My aim in this section is to find the biaxial strain in the (001) plane at which Ba2ZrTiO6 (Fm-3m) attains a band gap of 2.210 eV, to within 0.006 eV. The calculations were done with LDA, using SIESTA. The available data are limited to the settings 0, +0.5, +1 and +1.5 %.

I started the search at 0 %, where the value comes out as 2.323 eV. I began at one end of the range of settings, and the result there was too high. All remaining candidates lie on the opposite side, so the second run uses +0.5 %. It gives 2.286 eV. Drawing a straight line through the two most recent points, I expect the target at about +1.53 %. The nearest setting I can use is +1.5 %, giving 2.212 eV. That is close enough to 2.210 eV, and the search is complete.